## Bulk modulus among crystals of space group P4/mmm

Out of 11 crystals of space group P4/mmm, which one has a bulk modulus of 100.8 GPa (within 6.0 GPa)? To find out, we calculated the bulk modulus for the candidates one after the other, using PBEsol in the unnamed plane-wave code.

Earlier calculations give us the volume per atom of each candidate, listed in the following table.

| candidate | volume per atom (Å³) |
|---|---|
| NbAlMo2 | 15.779 |
| Mn4Co3Pd | 11.944 |
| ZrHfV2N4 | 10.287 |
| Sc5NiAg4 | 18.515 |
| GaAlP2 | 16.258 |
| NbMo5 | 15.652 |
| Ti5Ir3 | 14.828 |
| TaRu3Si2 | 13.319 |
| TaMo2 | 15.986 |
| ZrAg5 | 17.405 |
| TaNb | 17.592 |

Among crystals of space group P4/mmm, earlier results show that a lower bulk modulus is mostly found where the volume per atom is larger. This guided our choice. For ZrAg5, our first candidate, we get a bulk modulus of 116.6 GPa. This is higher than we want, so we went to TaNb, whose volume per atom of 17.592 Å³ is larger. We get 195.0 GPa. Against our rule of thumb, TaNb ends up further from the target. This shows that the volume per atom is not the only thing that counts, so we continued the search. Since the value was too high, the next candidate had a larger volume per atom. This was Sc5NiAg4, with a volume per atom of 18.515 Å³, and it gave 95.7 GPa. That is close enough, so this is the one.